Zr3CN2 (C2/m): the shear strain between [001] and [010] that gives a mean nearest-neighbour distance of 2.285 Å within 0.001 Å is sought. Each run uses PBE in the unnamed plane-wave code. Runs are possible only at 0, +1.8, +3.6 and +5.4 %.

Starting at 0 %: 2.302 Å. Starting at an end of the range gave a value that was too high. That leaves settings on one side only. The next run uses +1.8 % and gives 2.295 Å. Straight-line estimate: +4.4 %. Next run at +3.6 %, the nearest available, returns 2.285 Å. That meets the target of 2.285 Å within tolerance. Search closed after three runs.